At which strain along [001] under uniaxial stress does the mean nearest-neighbour distance of TiAl6Mo (P4/mmm) come to 2.654 Å, to within 0.001 Å? We answer this question with MACE-MPA-0 calculations in MACE 0.3.16. The search is restricted to the settings at which runs can be performed, namely -1, 0, +1 and +2 %.

The first run, at +2 %, gives 2.649 Å. The first run was placed at one end of the range of settings, and its result came out too low. Only settings on one side are left to try, so the search moves to +1 %, which gives 2.654 Å. The result therefore meets the target within the tolerance. In total, two runs were needed.